**Screening the effective hole mass of crystals of space group I4/mmm**

Among 9 crystals of space group I4/mmm, we seek one whose effective hole mass is 1.3 mₑ within 0.1 mₑ, calculating candidates one by one with r2SCAN in the unnamed plane-wave code. For each candidate, the minimum direct gap is known from earlier calculations and appears in the following table.

```
candidate	minimum direct gap (eV)
Na4MgTe2Cl2	2.02
BaO2	2.69
Li2Ta2PbO7	3.35
Th2SeN2	2.28
Pb3SeS2	0.64
Na4LiBr5	5.01
Sr3Al2O6	2.78
YAl4N5	1.16
YSc2N3	0.67
```

Earlier results for crystals of space group I4/mmm show that those with a larger minimum direct gap mostly have a larger effective hole mass, and this guides the choice of candidates.

1. First, YAl4N5 is calculated, giving an effective hole mass of 0.3 mₑ.
2. With the result below the target, the search moves to a larger minimum direct gap and takes Sr3Al2O6 (2.78 eV), which gives 1.1 mₑ.
3. Following a straight line through the two latest results, the target lies at a minimum direct gap near 3.18 eV, so Li2Ta2PbO7 (3.35 eV), the nearest remaining candidate, is tried and gives 1.0 mₑ.
4. The result for Li2Ta2PbO7 moved away from the target, against the rule of thumb, so the minimum direct gap is not all that matters. The search continues. Since the result falls short of the target, the next choice is Na4LiBr5, whose minimum direct gap of 5.01 eV is larger. It yields 1.3 mₑ.

This is the crystal sought, and the search ends.